# Which of the crystals that contain rhenium has the wanted density

The task is to find, among 11 crystals that contain rhenium, one with a density of 7.226 g/cm³, give or take 0.200 g/cm³. Each candidate is calculated in turn with PBE+D3(BJ) in GPAW 26.7.0.

We already know the mean atomic mass of all candidates. Here it is:

```
candidate,structure,mean atomic mass (u)
ReWS4,P-6m2,83
Nb3ReS8,R3m,60
ReW2MoS8,P-6m2,76
TiReMo2S8,P3m1,57
ReWSn2S8,P3m1,72
ReMoS4,P-6m2,68
Re2Mo2SeS7,P3m1,72
ReTeSe,P-3m1,131
TiReTe2S2,P-6m2,92
ReMo2S6,Cm,63
Re2W2TeSe7,P3m1,118
```

Among crystals that contain rhenium, a higher mean atomic mass usually goes with a higher density. The search uses this as a guide.

The first calculation is for TiReTe2S2. It yields 7.680 g/cm³. That is too high, so the next candidate should have a lower mean atomic mass. The choice is ReWS4, whose mean atomic mass is 83 u. It gives 8.060 g/cm³. The result for ReWS4 moved away from the target, against the rule of thumb. So the mean atomic mass is not all that counts. The search goes on. Since the value is above the target, the next candidate has a lower mean atomic mass: Re2Mo2SeS7 at 72 u, giving 6.974 g/cm³. A linear estimate from the last two results points to a mean atomic mass near 75 u. The closest remaining candidate is ReW2MoS8, with 76 u. Its result is 7.284 g/cm³. The result falls within the tolerance. This is the crystal the search set out to find.